# Target mean nearest-neighbour distance of YSc2InN4 (R3m) and the corresponding biaxial strain in the (0001) plane

At what biaxial strain in the (0001) plane does YSc2InN4 (R3m) have a mean nearest-neighbour distance of 2.273 Å, within 0.002 Å? This is determined by calculation, using PBEsol in VASP. The settings that can be calculated are -3.6, -2.4, -1.2 and 0 %. Values in between cannot be run.

The initial run was made at 0 % and gave 2.287 Å. The result stands too high, and stretching a crystal usually moves its atoms apart. On that basis -1.2 % is chosen next and gives 2.274 Å. That is close enough to the target, and the search stops at this point.